**Finding the strain along [11-20] under uniaxial stress that gives SiGeSn (P-3m1) a chosen volume per atom**

What strain along [11-20] under uniaxial stress gives SiGeSn (P-3m1) a volume per atom of 25.91 Å³, within 0.01 Å³? GFN1-xTB calculations in tblite 0.8.0 provide the answer. The choice is limited to -2.25, -1.5, -0.75 and 0 %, since runs are possible only there.

A first run at 0 % yields 26.00 Å³. The value so far is too high. Since stretching a crystal usually gives it more volume, the next setting is -1.5 %, which gives 25.82 Å³. Through the last two results, a straight line meets the target at about -0.75 %, so the next run is at -0.75 %. It gives 25.91 Å³. The result is within the tolerance, and no further run is needed.